For Ga2AsP (Cm), the biaxial strain in the (010) plane is sought at which the minimum direct gap equals 0.67 eV within 0.03 eV. The search uses PBEsol as implemented in VASP. The set of permitted settings is limited to 0, +1, +2 and +3 %, and any run must use one of these.

A first calculation at 0 % returns 1.07 eV. The first run was made at one end of the range of settings, and its value came out too high. Only settings on one side of it therefore remain, so +2 % was run next, giving 0.67 eV. The result is within tolerance, which concludes the search.